The question here is at which biaxial strain in the (001) plane the density of Sr2HfTiO6 (Fm-3m) comes within 0.01 g/cm³ of 6.02 g/cm³. I answered it with PBE calculations in GPAW 26.7.0. Calculations are possible at 0, +0.8, +1.6 and +2.4 % only, and at no other setting.

I started at +1.6 %, which gives 6.09 g/cm³. The current value is too high. From physics, stretching a crystal usually lowers its density. The next setting is therefore +2.4 %, and there the value is 6.02 g/cm³. With this result the search is finished, after two runs in total.